## Which biaxial strain in the (0001) plane gives AlGa2InO6 (R3) the wanted minimum direct gap

For AlGa2InO6 (R3), the biaxial strain in the (0001) plane is changed until the minimum direct gap comes to 2.58 eV, within 0.01 eV. Method: PBE+D3(BJ). Program: Quantum ESPRESSO. The calculations use structures relaxed beforehand with PBE. Runs are available only at -1, -0.5, 0, +0.5 and +1 %.

The search starts at 0 %. The result is 2.54 eV. This is below the target. To find the direction, a second run is made at -0.5 %. It gives 2.60 eV. No setting meets the target. The target of 2.58 eV lies between the results for -0.5 % and 0 %, but neither is within the tolerance. The closest is -0.5 %, with 2.60 eV. A straight line between the two results reaches 2.58 eV at about -0.33 %.